Target: a formation energy of −0.62 eV/atom, within 0.06 eV/atom. The candidates are 9 crystals that contain gallium. Their formation energy is calculated one by one with PBEsol in VASP. The table below shows the mean nearest-neighbour distance for each candidate. These values come from earlier calculations.

| candidate | mean nearest-neighbour distance (Å) |
|---|---|
| Y2ScAlGaN5 (Cm) | 2.106 |
| Ga4N3F3 (C2) | 1.948 |
| ZnGaInSe4 (I-4) | 2.458 |
| Ga4InSb4As (R3m) | 2.629 |
| GaInO3 (R-3c) | 1.999 |
| Ga6Sb5As (Pm) | 2.581 |
| AlGa2SbAs2 (C2) | 2.490 |
| AlGa7N8 (P3m1) | 1.934 |
| NaGaSiGeO6 (C2) | 1.770 |

The candidates are crystals that contain gallium. For such crystals that contain gallium, earlier results link a larger mean nearest-neighbour distance with a higher formation energy in most cases. The choice relies on this link.

The first candidate is Ga6Sb5As. Its formation energy comes out at −0.14 eV/atom.

This lies above the target. The search moves to a smaller mean nearest-neighbour distance. The candidate is ZnGaInSe4 (2.458 Å), and it gives −0.59 eV/atom.

With −0.59 eV/atom, ZnGaInSe4 is close enough to −0.62 eV/atom. The search ends here.